At what biaxial strain in the (010) plane does ZrMoO5 (Pm) have a band gap of 0.84 eV, within 0.01 eV? PBE runs in GPAW 26.7.0 are used to find out. At -1, -0.5, 0, +0.5 and +1 % a run is possible, and at no other setting.

The first run, at 0 %, gives 0.78 eV. Too low so far. With a single point the direction is unknown, so +1 % is tried next, giving 0.91 eV.

A straight line through the last two runs reaches the target near +0.46 %. The nearest available setting is +0.5 %, which gives 0.84 eV. This lies within the tolerance. Done in three runs.